**Setting the volume per atom of Pt4GeTe5 (R-3m) by adjusting the biaxial strain in the (11-20) plane**

To find the biaxial strain in the (11-20) plane at which the volume per atom of Pt4GeTe5 (R-3m) comes to 21.0 Å³ (within 0.1 Å³), I ran PBEsol calculations in the unnamed code. Settings other than -2.4, -1.2, 0, +1.2 and +2.4 % could not be run, so only those values are covered.

The first run, at 0 %, gives 21.5 Å³. The value so far is too high. Since stretching a crystal usually gives it more volume, the next setting to try is −2.4 %, which gave 21.0 Å³. That is within tolerance of the target, so the search stops here.